The aim is to find, among 9 crystals of four elements, one whose minimum direct gap comes to 4.5 eV, within 0.1 eV. I ran HSE06 in VASP for one candidate at a time. Before these calculations, the crystal structures were relaxed with r2SCAN.

Here are the candidates with their mean atomic mass, which I had before the search.

| candidate | structure | mean atomic mass (u) |
|---|---|---|
| Zn3CdTe2Se2 | Pm | 90 |
| GaPbBO4 | Pnma | 50 |
| SrPt2PbO6 | P-6m2 | 78 |
| Sn2Sb2Te3S2 | Cm | 103 |
| MgZnGe2O6 | C2/c | 33 |
| BaSrP2O6 | Cm | 38 |
| SrSn2PbO6 | P-6m2 | 63 |
| SrCaZr2O6 | P4/mmm | 41 |
| Zr2TiGeO8 | Cm | 36 |

For crystals of four elements, the earlier data suggest a pattern: the mean atomic mass and the minimum direct gap mostly move in opposite directions. So when I needed a smaller minimum direct gap, I looked at candidates with a higher mean atomic mass. The first candidate was SrCaZr2O6. Its minimum direct gap came out as 5.0 eV. The value lies above the target, so I went on to GaPbBO4, whose mean atomic mass is higher (50 u). It gave 4.5 eV. This crystal is the one I was looking for, so the search ends here.